The aim is to find the biaxial strain in the (0001) plane at which Ga2AsP (P3m1) has a strain normal to the plane of 0.8 %, within 0.1 %. The strain normal to the plane is calculated with PBEsol in VASP. For this search, runs are limited to -3, -1.5, +1.5 and +3 %.

Run 1 is made at +3 %. Result: -1.0 %. So far the result is too low. It is known that a crystal that is stretched in a plane usually gets thinner across it. The next setting is therefore +1.5 %, and it yields -0.5 %. By a linear estimate through the last two points, the target lies at about -2.4 %. The next run uses -3 % and yields 1.2 %. The last two runs define a straight line that meets the target at about -1.9 %. At -1.5 %, the nearest setting available, the result is 0.6 %. The search stops here without success. 0.8 % falls between the results for -3 % and -1.5 %, which are adjacent settings, and neither comes within the tolerance. The nearest value, 0.6 %, belongs to -1.5 %. Interpolating linearly gives about -2.0 % for the target.